Finding the pressure that gives Sr2HfSnO6 (P4/mmm) a desired band gap

For Sr2HfSnO6 (P4/mmm), the pressure is sought at which its band gap comes to 3.03 eV, within 0.02 eV, by means of PBEsol calculations performed with GPAW 26.7.0. Calculations are available only at 0, 2, 4 and 6 GPa, so the answer can be given only in terms of these settings.

The first setting tried is 0 GPa, which gives 2.75 eV. The opening run used a setting at the limit of the range, and its value turned out to be too low. This left only one side of the range open, so the search moved on to 2 GPa, where the value was 2.89 eV. From a straight line through the last two results, the target should be reached at about 4.0 GPa, and the run at the nearest available setting, 4 GPa, yields 3.02 eV. With this value inside the tolerance, the search is complete, having taken three runs in total.